Finding the biaxial strain in the (100) plane at which Ti5Mo2C3N4 (Imm2) reaches a target strain normal to the plane

Calculations with PBEsol in VASP 6.6.1 are used to find the biaxial strain in the (100) plane at which the strain normal to the plane of Ti5Mo2C3N4 (Imm2) equals −1.7 % within 0.2 %. The available settings are -3, -1.5, +1.5 and +3 %. No other setting can be run.

Starting at −3 %, the result is 2.0 %. It is known that a crystal that is stretched in a plane usually gets thinner across it. Because the current value is too high, the next run used +1.5 % and obtained −0.9 %. By a straight line through the last two runs, the target lies at about +2.7 %. Taking the nearest setting, +3 %, the result is −1.8 %. That result is within the tolerance, and the search stops after three runs.